This entry identifies which of 10 lead-doped crystals has a change in volume per atom of 0.7 %, within 0.1 %. It calculates the change in volume per atom for one candidate at a time with PBEsol in VASP. Earlier calculations give the distance to the site's neighbours of each candidate, as the following table lists.

| candidate | crystal structure | defect | mean distance to neighbours (Å) |
|---|---|---|---|
| In3Ni2 | P-3m1 | Pb-doped, cell of 30 atoms | 2.938 |
| NaSn2 | C2/m | Pb-doped, cell of 24 atoms | 3.003 |
| YNbO4 | P2/c | Pb-doped, cell of 24 atoms | 2.417 |
| Al2In3As5 | Imm2 | Pb-doped, cell of 30 atoms | 2.757 |
| Ba2TiMnO6 | Fm-3m | Pb-doped, cell of 40 atoms | 2.751 |
| AlGaIn2Sb4 | Pmm2 | Pb-doped, cell of 32 atoms | 2.928 |
| GaW3 | Pm-3n | Pb-doped, cell of 32 atoms | 2.855 |
| GaIn3P4 | Pmm2 | Pb-doped, +1.5% biaxial strain in the (001) plane, cell of 32 atoms | 2.695 |
| AlGaPN | P3m1 | Pb-doped, +2% biaxial strain in the (0001) plane, cell of 36 atoms | 2.299 |
| Al5InN6 | Cm | Pb-doped, cell of 24 atoms | 2.262 |

In earlier results for lead-doped crystals, the change in volume per atom is mostly smaller when the distance to the site's neighbours is larger. The candidates are chosen with this in mind. Pb-doped AlGaIn2Sb4 comes first and gives 1.5 %. That is too high, so the next candidate has a larger distance to the site's neighbours: Pb-doped NaSn2, with a distance to the site's neighbours of 3.003 Å. It gives 0.7 %. This crystal is the one the search looks for, so the search stops here.